Among 10 crystals of space group F-43m that contain tin, we want one whose density of states near the Fermi level is 0.254 states/eV per atom, within 0.020 states/eV per atom. The density of states near the Fermi level comes from PBEsol calculations in Quantum ESPRESSO, one crystal at a time.

Here is the volume per atom for each candidate, taken from earlier calculations.

\begin{tabular}{lr}
\hline
candidate & volume per atom (Å³) \\
\hline
Cu2AgSn & 15.44 \\
NiCu2Sn & 13.30 \\
CuAgAuSn & 17.00 \\
Ni2CuSn & 12.89 \\
Li2AgSn & 16.90 \\
MnNiRhSn & 14.22 \\
Ni2AgSn & 14.34 \\
Co2AgSn & 14.47 \\
Ni2AuSn & 14.54 \\
AgAu2Sn & 18.49 \\
\hline
\end{tabular}

Among crystals of space group F-43m that contain tin, the density of states near the Fermi level is mostly lower where the volume per atom is larger. This is known from earlier results. We choose candidates with it in mind. The search begins with Ni2AgSn, which gives 0.589 states/eV per atom. This is too high. So we pick a crystal with a larger volume per atom: Li2AgSn, with 16.90 Å³. It gives 0.259 states/eV per atom. This is the crystal we were looking for.